## Selecting from crystals of space group I4/mmm that contain tungsten by volume per atom

The target is a volume per atom of 16.7 Å³, within 0.2 Å³. The candidates are 13 crystals of space group I4/mmm that contain tungsten. Each is calculated in turn with SevenNet-0 in SevenNet 0.13.0. We already know the mean atomic mass of every candidate. The table lists these values.

| candidate | mean atomic mass (u) |
|---|---|
| TiW2 | 138.52 |
| Ba2CuWO6 | 61.80 |
| ZrW2N3 | 83.49 |
| W2Mo3 | 131.11 |
| WGe2 | 109.70 |
| Ti2W3 | 129.45 |
| W3Mo2 | 148.68 |
| Nb2W2C3 | 84.22 |
| Al3W | 66.20 |
| TaW2 | 182.88 |
| WSi2 | 80.00 |
| NbW2 | 153.53 |
| W4N3 | 111.05 |

We limit the rule to crystals of space group I4/mmm that contain tungsten. For these, earlier results show that a higher mean atomic mass mostly means a larger volume per atom. The next candidate is chosen accordingly.

First candidate: WSi2, with a volume per atom of 13.7 Å³. The value falls short of the target. We pick a higher mean atomic mass. TiW2 has 138.52 u and yields 15.9 Å³. A straight line through the last two results puts the target at a mean atomic mass of about 159.80 u. Among those left, NbW2 comes nearest, at 153.53 u. It gives 16.8 Å³. That is the crystal we wanted. The search took three runs.